## Crystals that contain gallium: screening for a target maximum zone-centre phonon frequency without LO shift

Of 13 crystals that contain gallium, the one whose maximum zone-centre phonon frequency without LO shift equals 691.09 cm⁻¹ to within 20.00 cm⁻¹ is to be identified. Calculations are done singly, with PET-OMAD-S using UPET 0.3.1. For all candidates, the mean atomic mass is available in advance. The values are as follows.

| candidate | mean atomic mass (u) |
|---|---|
| Ga5SbAs4 (Imm2) | 77.01 |
| GaIn3Se4 (I422) | 91.26 |
| GaIn2Te2Se (P3m1) | 105.59 |
| ScGaAg2 (Heusler) | 82.60 |
| Ga3In2SbAs4 (R3m) | 86.03 |
| Al2GaP2N (Imm2) | 33.27 |
| GaInAs2N4 (P3m1) | 48.80 |
| AlGa3InAs5 (R3m) | 72.56 |
| GaCu2BS4 (I-4) | 41.98 |
| GaIn4As4N (I-4m2) | 84.27 |
| AlGa4In3Sb8 (Pm) | 101.53 |
| AlGa2SbAs2 (Pmn2_1) | 73.01 |
| Al2GaInN4 (P-42m) | 36.82 |

For crystals that contain gallium, previous results indicate that the maximum zone-centre phonon frequency without LO shift is mostly lower when the mean atomic mass is higher. This is used to order the candidates. The search began with GaIn3Se4. Its maximum zone-centre phonon frequency without LO shift came out as 231.83 cm⁻¹. The result falls short of the target. The next candidate is therefore Al2GaP2N, whose mean atomic mass is lower at 33.27 u. Its result was 683.30 cm⁻¹. This identifies the crystal in question, and no further candidates were examined.